This search varies the biaxial strain in the (001) plane for SiO2 (rutile). The target is a static permittivity of 10.99, give or take 0.20. The calculations use r2SCAN in the unnamed code. Runs are possible only at -2, -1, 0, +1 and +2 %.

We start at 0 %. The result is 10.55. This is too low. One run does not show which way to go. A second run at −2 % gives 9.66. A straight line through the two latest points suggests +1.0 %. Running at +1 %, as close as the settings allow, gives 11.33. The search ends without a match. Settings 0 % and +1 % are neighbours, and 10.99 falls between their results. Neither lies within the tolerance. Closest is +1 %, which gives 11.33. Interpolating between the two results gives about +0.6 %.